# Finding the right pressure for a chosen mean nearest-neighbour distance in SbAsTe2S (R3m)

At which pressure does the mean nearest-neighbour distance of SbAsTe2S (R3m) reach 2.801 Å, within 0.002 Å? Calculations with PBE+D3(BJ) in VASP can answer this. Runs were possible at a fixed set of settings only. These were 0, 1, 2, 3 and 4 GPa.

At 4 GPa, the calculation gives 2.785 Å. The current value is too low. Here the physics helps, since pressure usually brings the atoms closer together. The next setting is therefore 2 GPa. It gives 2.806 Å. Somewhere between 2 GPa and 4 GPa is the right setting. We test 3 GPa and get 2.795 Å. The best the search can offer is 2 GPa, with 2.806 Å. It is not within the tolerance. The target of 2.801 Å lies between the results for the neighbouring settings 2 GPa and 3 GPa. On a straight line between those results, it would be reached at about 2.5 GPa.